Target: an effective hole mass of 0.38 mₑ, within 0.05 mₑ. Candidates: 11 crystals that contain silicon. Method: MS2 in VASP 6.6.1, one calculation per candidate. Before these calculations, the crystal structures were relaxed with r2SCAN. For every candidate, earlier calculations provide the minimum direct gap, listed below.

<table>
<tr><th>candidate</th><th>minimum direct gap (eV)</th></tr>
<tr><td>Zn2SiGeAs4 (Pc)</td><td>1.085</td></tr>
<tr><td>Cu4SiGeS6 (P1)</td><td>0.747</td></tr>
<tr><td>ZrSiO4 (P2_12_12)</td><td>3.544</td></tr>
<tr><td>Zr2SiGeO8 (I-4)</td><td>4.618</td></tr>
<tr><td>Sr2Si (Pnma)</td><td>0.647</td></tr>
<tr><td>Si5GeN8 (Pm)</td><td>4.670</td></tr>
<tr><td>Lu2Si2O7 (Fd-3m)</td><td>5.604</td></tr>
<tr><td>Zn2SiGeP4 (Pc)</td><td>1.721</td></tr>
<tr><td>Si3Ge3N8 (P31c)</td><td>3.994</td></tr>
<tr><td>Zr3Si3N8 (P31c)</td><td>2.450</td></tr>
<tr><td>Hf3Si3N8 (P31c)</td><td>2.735</td></tr>
</table>

For crystals that contain silicon, earlier data suggest the minimum direct gap and the effective hole mass mostly rise together: a larger minimum direct gap usually means a larger effective hole mass. This steers the search.

We start with Zr3Si3N8. Its effective hole mass comes out at 1.13 mₑ.

Above target. Next is Sr2Si, chosen for its smaller minimum direct gap (0.647 eV), and it gives 0.39 mₑ.

This crystal meets the target, so the search is done.